The task: among 9 crystals of space group P2_1/c, find one with a transverse speed of sound of 2.87 km/s, give or take 0.06 km/s. Each candidate is calculated separately with PBE, using the unnamed plane-wave code. We start from the volume per atom of the candidates, which earlier calculations provide:

\begin{tabular}{lr}
\hline
candidate & volume per atom (Å³) \\
\hline
ZrO2 & 12.020 \\
HfGeO4 & 11.251 \\
Y2Si2O7 & 13.197 \\
HfSe2O6 & 16.901 \\
VO2 & 9.341 \\
La2NiSnO6 & 13.273 \\
TiO2 & 9.970 \\
HfO2 & 11.828 \\
ZnSiN2 & 11.132 \\
\hline
\end{tabular}

To choose the next candidate, we use a trend from earlier results for crystals of space group P2_1/c: where the volume per atom is larger, the transverse speed of sound is mostly lower.

Our first calculation is for ZrO2, and it gives a transverse speed of sound of 3.90 km/s. That's above the target. Next is La2NiSnO6, whose volume per atom is larger at 13.273 Å³, and it gives 2.86 km/s. That matches the target of 2.87 km/s, so the search ends with this crystal.